This section searches 15 crystals of space group P6_3/mmc for one whose maximum zone-centre phonon frequency without LO shift is 469 cm⁻¹, within 30 cm⁻¹. Each candidate is calculated in turn with LDA in CP2K 2026.2. Earlier calculations give the following bulk modulus for each of the candidates.

| candidate | bulk modulus (GPa) |
|---|---|
| InTe | 24.41 |
| Ni2Sn | 188.16 |
| InS | 34.97 |
| MoS2 | 69.89 |
| MoSe2 | 52.50 |
| BN | 138.45 |
| BAs | 63.08 |
| MoTe2 | 44.35 |
| GaS | 38.93 |
| CsHgSb | 27.37 |
| GaCuS2 | 82.55 |
| GaTe | 27.57 |
| Ge | 72.97 |
| Si | 96.78 |
| InSe | 28.97 |

Since earlier results for crystals of space group P6_3/mmc show a higher bulk modulus mostly going with a higher maximum zone-centre phonon frequency without LO shift, the bulk modulus is used to guide the choice.

1. For the first candidate, Ge, the calculated maximum zone-centre phonon frequency without LO shift is 297 cm⁻¹.
2. This is too low, so a crystal with a higher bulk modulus is next: Si, whose bulk modulus is 96.78 GPa. It gives 515 cm⁻¹.
3. According to a straight line through the last two results, a bulk modulus of about 91.76 GPa should meet the target. The closest of the remaining crystals is GaCuS2, with 82.55 GPa, which gives 476 cm⁻¹.

The search ends here, as this crystal is the one that was looked for.